Which of 13 sheets that contain chlorine has an energy above the bulk of 0.296 J/m², within 0.008 J/m²? The energy above the bulk is calculated with rev-vdW-DF2 in Quantum ESPRESSO, one candidate at a time.

Earlier calculations provide the layer spacing of all candidates. They are listed here.

```
candidate      form  layer spacing (Å)
ZrNCl      2 layers               9.24
In2SbCl    3 layers               6.16
GaCCl      2 layers               9.78
ZnGeCl6    2 layers               5.82
AgPb4ClO4  2 layers               6.30
Ge2NCl     2 layers              10.13
CaCl2      5 layers               5.71
YCl        2 layers               9.35
WCl2O2     2 layers               8.05
CdSiCl6    2 layers               5.69
CdCl2      2 layers               5.88
TiPbCl6    2 layers               5.46
MgCl2      2 layers               5.86
```

For sheets that contain chlorine, earlier results link the layer spacing to the energy above the bulk: where the layer spacing is larger, the energy above the bulk is mostly higher. The choice of candidates follows this.

First, YCl is calculated: 0.233 J/m².

The result falls short of the target. GaCCl, whose layer spacing is larger at 9.78 Å, follows and gives 0.250 J/m².

Since the value is below the target, Ge2NCl is chosen for its larger layer spacing of 10.13 Å. Its result is 0.292 J/m².

The search ends with this crystal, which meets the target of 0.296 J/m² after three runs.